# Searching crystals of space group Pmmm for a given maximum zone-centre phonon frequency without LO shift

Which of 12 crystals of space group Pmmm has a maximum zone-centre phonon frequency without LO shift of 208 cm⁻¹, within 20 cm⁻¹? The maximum zone-centre phonon frequency without LO shift is calculated with PBEsol in the unnamed plane-wave code, one candidate at a time. Below is the volume per atom for each candidate, as found in earlier calculations.

```
candidate,volume per atom (Å³)
Y3Sc4InN8,12.597
In2CuAg,18.341
TiPdSi2,13.833
TiTaCu2,14.086
TiTaSi2,14.810
ZrHfTi2N4,10.588
Ca3GeSe4,24.527
Zr3NbO8,10.643
SrCaSbI,34.423
Ca3PbSe4,26.262
TiIrSi2,13.482
RhIrWMo,14.485
```

In earlier results for crystals of space group Pmmm, volume per atom and maximum zone-centre phonon frequency without LO shift mostly move in opposite directions. A candidate with a larger volume per atom is therefore expected to have a lower maximum zone-centre phonon frequency without LO shift.

1. Zr3NbO8 comes first. Its maximum zone-centre phonon frequency without LO shift is 663 cm⁻¹.
2. Since the value is too high, Ca3PbSe4 is tried next for its larger volume per atom of 26.262 Å³. It gives 214 cm⁻¹.

The search ends at Ca3PbSe4: 214 cm⁻¹, after two runs.